# Candidates among crystals of space group I4_1md for a required band gap

A band gap of 1.793 eV, to within 0.100 eV, is sought among 8 crystals of space group I4_1md. One candidate at a time is calculated with PBE in ABINIT 10.8.3. Values of the mean nearest-neighbour distance are available for all candidates from earlier calculations. They are set out in the following table.

```
candidate  mean nearest-neighbour distance (Å)
NbP                                     2.5422
MgZnF4                                  2.0297
SnSiO4                                  1.8220
HfTiO4                                  1.9798
NbN                                     2.2246
SiGeO4                                  1.7950
NbAs                                    2.6312
ZrTiO4                                  1.9794
```

Among crystals of space group I4_1md, those with a larger mean nearest-neighbour distance have mostly been found to have a smaller band gap. The choice is guided accordingly. The first candidate is MgZnF4, and its band gap comes out as 4.610 eV. Since the result is too high, a larger mean nearest-neighbour distance is required. The candidate NbAs (2.6312 Å) gives 0.000 eV. The value falls short of the target. Next, NbN is chosen for its smaller mean nearest-neighbour distance (2.2246 Å), and 0.319 eV is obtained. On the basis of the results obtained and the rule by which the search was guided, the wanted crystal is expected to have a mean nearest-neighbour distance between 2.0297 Å and 2.2246 Å. No untried candidate falls within this range, and the search is therefore closed without a match. The closest result, 0.319 eV, was obtained for NbN.